At what pressure does NiAuSi4 (P4/mmm) have a lattice parameter a of 3.854 Å, within 0.004 Å? PBE runs in Quantum ESPRESSO 7.5 are used to find out. At 0, 1.5, 3, 4.5 and 6 GPa a run is possible, and at no other setting.

A first calculation at 0 GPa returns 3.913 Å. So far the result is too high, and pressure usually shortens the lattice parameters. That points to 3 GPa, which gives 3.874 Å. By a linear estimate, the target lies near 4.5 GPa. The next run uses the nearest setting, 4.5 GPa, and returns 3.856 Å. Close enough to 3.854 Å. The search stops after three runs.